For NaLaTi2O6 (Amm2), the shear strain between [010] and [001] is sought at which the band gap comes to 2.18 eV (within 0.01 eV). The runs use PBE in Quantum ESPRESSO 7.5. The accessible settings are limited to 0, +1.8, +3.6 and +5.4 %.

The search starts at 0 %, which gives 2.16 eV. An extreme setting was tried first, and its value is too low. The search therefore moves to the remaining side, starting with +1.8 %, which yields 2.18 eV. The target 2.18 eV is met within the tolerance, and the search ends.